We vary the biaxial strain in the (010) plane for ZrTiPt2Si4 (Pm). The goal is an in-plane stress of 1.2 GPa, within 0.3 GPa. The calculations use PBE in VASP 6.6.1. Settings in between cannot be run. The allowed settings are -1.5, -0.75, +0.75 and +1.5 %.

The first setting tried is +1.5 %. It yields 2.5 GPa. Our value is too high. It is known that more stretching needs more tensile stress. This points to −0.75 % as the next setting. With −0.75 %, the value is −1.5 GPa.

The last two runs give a linear estimate of about +0.77 %. The nearest available setting is +0.75 %. There we get 1.3 GPa. This value is close enough to the target. No further runs are needed.